Task for CdCu2SnSe4 (I-42m): tune the share of Se replaced by S until the formation energy hits −0.381 eV/atom, within 0.002 eV/atom. All runs use MACE-MPA-0 in MACE 0.3.16. We can run the calculations only at 0, 25, 50, 75 and 100 %.

Starting point 25 %. Result: −0.391 eV/atom.

That is too low, and one run does not show which way to go. A second run at 0 % gives −0.382 eV/atom.

That is within the tolerance. The search takes two runs in total.